We search 12 crystals of two elements for a crystal whose volume per atom is 19.3 Å³ to within 0.6 Å³. Each candidate is calculated separately with RPBE, using VASP 6.6.1.

For all candidates, the mean atomic mass is known in advance:

| candidate | mean atomic mass (u) |
|---|---|
| GaP (zinc blende) | 50.3 |
| CuI (zinc blende) | 95.2 |
| CuCl (wurtzite) | 49.5 |
| ZrB (rock salt) | 51.0 |
| TiO2 (C2/m) | 26.6 |
| TcN2 (fluorite) | 41.7 |
| ScAs (rock salt) | 59.9 |
| HfN (rock salt) | 96.2 |
| MoAs2 (fluorite) | 81.9 |
| Al3Pd (Cu3Au type) | 46.8 |
| TiB2 (P6/mmm) | 23.2 |
| PbS (CsCl type) | 119.6 |

The choice is guided by earlier results for crystals of two elements, in which a higher mean atomic mass mostly goes with a larger volume per atom. The search begins with TcN2, for which the volume per atom is 9.7 Å³. Because the last result is too low, the next choice is MoAs2, a crystal with a higher mean atomic mass (81.9 u). It gives 19.6 Å³. With this result inside the tolerance, the search stops here, after two runs.